This record follows a search for the biaxial strain in the (001) plane that brings the phonon-limited hole mobility at 300 K of Mg2Si (antifluorite) to 156.9 cm²/(V s), within 4.0 cm²/(V s). All runs used PBEsol in Quantum ESPRESSO 7.5. Mobilities combine HSE06 bands (VASP) with GGA electron–phonon couplings (Quantum ESPRESSO). Calculations are available only at the following settings: -2.4, -1.6, -0.8 and 0 %.

The first run, at −0.8 %, gives 175.3 cm²/(V s).

Too high. Since one point says nothing about the direction, we make a second run at −1.6 %, which gives 212.9 cm²/(V s).

The last step went the wrong way, so the next run is at 0 %, on the other side. It gives 157.6 cm²/(V s).

That is close enough to the target of 156.9 cm²/(V s), and the search ends after three runs.